A target elastic constant C11 among crystals of four elements

An elastic constant C11 of 223.44 GPa, within 8.00 GPa, is sought among 11 crystals of four elements. Candidates are calculated one after another with MACE-MPA-0 in MACE 0.3.16. For each candidate, the mean nearest-neighbour distance was calculated earlier. These values appear below.

| candidate | mean nearest-neighbour distance (Å) |
|---|---|
| TiNb2GeC4 (P3m1) | 2.0146 |
| ScAl2InSe6 (R3) | 2.5952 |
| CdSnTeSe (R3m) | 2.9882 |
| Na2TaNbO6 (Fm-3m) | 2.1591 |
| ZrTi2Pb3O9 (P-3m1) | 2.1128 |
| Ca8ZnCdO10 (R-3m) | 2.3780 |
| Co3WSi3Ge (R3) | 2.3632 |
| Ti3NiPt2Ge3 (I-4m2) | 2.5299 |
| LaEuAl6Ru4 (P6/mmm) | 2.6613 |
| In3B2As3P2 (R3m) | 2.3048 |
| Mn3Fe3GeSn (P-6m2) | 2.5444 |

In crystals of four elements, the mean nearest-neighbour distance and the elastic constant C11 mostly move in opposite directions, as earlier results show. Those with a larger mean nearest-neighbour distance thus tend to have a lower elastic constant C11. This guided the search.

The first calculation, for In3B2As3P2, gives 105.03 GPa.

This falls short of the target. TiNb2GeC4 is chosen next, since its mean nearest-neighbour distance of 2.0146 Å is smaller. The result is 241.35 GPa.

A linear estimate from the last two results gives a mean nearest-neighbour distance of about 2.0527 Å. The closest remaining crystal is ZrTi2Pb3O9, at 2.1128 Å. Its result is 228.81 GPa.

This crystal is the one sought. The search needed three runs in total.